**Screening crystals that contain aluminium by band gap**

Which of 13 crystals that contain aluminium has a band gap of 2.06 eV, within 0.08 eV? To find out, I calculated the band gap with PBE in VASP 6.6.1 for one candidate after another. Each candidate's mean nearest-neighbour distance is known from earlier calculations and is given in the following table.

```json
[
  {"candidate": "Zn2Al3InO8", "structure": "Cm", "mean nearest-neighbour distance (Å)": 1.9294},
  {"candidate": "Al2InAs3", "structure": "Imm2", "mean nearest-neighbour distance (Å)": 2.5067},
  {"candidate": "Al3BiAs2O12", "structure": "C2", "mean nearest-neighbour distance (Å)": 1.7481},
  {"candidate": "AlCu", "structure": "P4/mmm", "mean nearest-neighbour distance (Å)": 2.6261},
  {"candidate": "Zr2AlC", "structure": "P6_3/mmc", "mean nearest-neighbour distance (Å)": 2.4881},
  {"candidate": "LiAlO2", "structure": "P3m1", "mean nearest-neighbour distance (Å)": 1.7829},
  {"candidate": "Al2SiGeO7", "structure": "Cm", "mean nearest-neighbour distance (Å)": 1.7141},
  {"candidate": "AlCu", "structure": "R-3m", "mean nearest-neighbour distance (Å)": 2.6120},
  {"candidate": "ScAl2Ga4AsN8", "structure": "I-4m2", "mean nearest-neighbour distance (Å)": 1.9628},
  {"candidate": "Al3Sb2As", "structure": "P-4m2", "mean nearest-neighbour distance (Å)": 2.6067},
  {"candidate": "LaTiAl2O6", "structure": "P3m1", "mean nearest-neighbour distance (Å)": 2.0314},
  {"candidate": "Al5As4P", "structure": "Imm2", "mean nearest-neighbour distance (Å)": 2.4439},
  {"candidate": "AlCoAg2", "structure": "Heusler", "mean nearest-neighbour distance (Å)": 2.7009}
]
```

The choice of candidates follows earlier results for crystals that contain aluminium: there, those whose mean nearest-neighbour distance is larger mostly have a band gap that is smaller.

First I calculated AlCoAg2 and got 0.00 eV. Since the result was too low, the next candidate needed a smaller mean nearest-neighbour distance. I chose LaTiAl2O6, with 2.0314 Å, and got 0.00 eV. That is too low, so I moved to a crystal with a smaller mean nearest-neighbour distance: Al2SiGeO7, at 1.7141 Å. It gave 3.47 eV. From a linear estimate through the last two results, the target lies near a mean nearest-neighbour distance of 1.8430 Å. The closest remaining candidate is LiAlO2, at 1.7829 Å. It gave 2.00 eV. Since this result is within the tolerance, I stopped here. This is the crystal the search was for.